# The volume per atom of SrMg3 (P6_3/mmc) as a function of biaxial strain in the (0001) plane

For SrMg3 (P6_3/mmc), we want the biaxial strain in the (0001) plane at which its volume per atom equals 30.4 Å³ within 0.1 Å³. Runs with PBE in VASP 6.6.1 settle this. Calculations were possible only at 0, +0.75, +1.5 and +2.25 %.

The search begins at +1.5 %, with a result of 30.6 Å³. The value so far is too high. Since stretching a crystal usually gives it more volume, the next setting should lie on the side that corrects this, so we try +0.75 %, which gives 30.4 Å³. Since the result now agrees with the target within the tolerance, no further runs are needed.